# Protocol: the biaxial strain in the (001) plane needed for a target band gap of HfO2 (P2_1/c)

I want to find the biaxial strain in the (001) plane at which HfO2 (P2_1/c) has a band gap of 4.507 eV, within 0.007 eV. For this, I run r2SCAN calculations in VASP 6.6.1. I can run the calculations only at the following settings: -1.2, 0, +1.2 and +2.4 %.

At 0 %, the first calculation yields 4.592 eV. The value is above the target, and one run does not show the direction. A second run at +2.4 % gives 4.507 eV. That meets the target of 4.507 eV within the tolerance, and the search ends after two runs.